### Search over share of Au replaced by Ag for a target longitudinal speed of sound in CsAuO (I4/mmm)

We have been determining, by calculation with PBEsol in the unnamed plane-wave code, which share of Au replaced by Ag gives CsAuO (I4/mmm) a longitudinal speed of sound of 2.37 km/s to within 0.01 km/s. The calculations could only be carried out at 0, 25, 50, 75 and 100 %, so the answer has to be read from these settings.

A first run at 100 % yielded 2.60 km/s.

Since the first result was too high and had come from a setting at the edge of the range, every remaining candidate lay on a single side of it. The search moved to 50 %, and this run gave 2.44 km/s.

The last two runs, joined by a straight line, point to about 28 %. At 25 %, the nearest setting we could use, the calculation gave 2.37 km/s.

That is close enough to the target of 2.37 km/s, and no further runs were needed.

The table below lists all runs described so far, in the order in which they were made.

| share replaced (%) | longitudinal speed of sound (km/s) |
|---|---|
| 100 | 2.60 |
| 50 | 2.44 |
| 25 | 2.37 |